This search looks for the strain along [010] under uniaxial stress that gives CdSnO3 (C2/m) a density of 6.65 g/cm³ ± 0.01 g/cm³. The runs are made with MACE-MPA-0 in MACE. Results can be obtained at -2.4, -1.2, 0, +1.2 and +2.4 % only.

The search begins at +2.4 %, which gives 6.52 g/cm³. So far the value is too low. It is known that stretching a crystal usually lowers its density. This points to 0 % as the next setting. The result is 6.58 g/cm³. Joined by a straight line, the last two runs reach the target at about -2.8 %. So the next run is at -2.4 %, the nearest setting available. It gives 6.65 g/cm³. The result is close enough to the target. No further runs are needed.